Exercise: at which pressure does the volume per atom of SrCaSn2O6 (Fm-3m) reach 12.84 Å³, within 0.04 Å³? We answer this with PBEsol calculations in GPAW 26.7.0. Consider only 0, 2.5, 5 and 7.5 GPa, since runs at any other setting are not possible here.

Start with 2.5 GPa. The result is 12.95 Å³. The current result is too high. It is known that pressure lowers the volume per atom. The search therefore moves to 7.5 GPa, which gives 12.60 Å³. The line through the two most recent results meets the target at roughly 4.1 GPa. Rounded to an available setting, this is 5 GPa, giving 12.77 Å³. The settings 2.5 GPa and 5 GPa are neighbours, and the target 12.84 Å³ lies between their results, but neither result is within the tolerance. The closer of the two is 5 GPa, with 12.77 Å³. Linear interpolation between the two results reaches the target at about 4.0 GPa.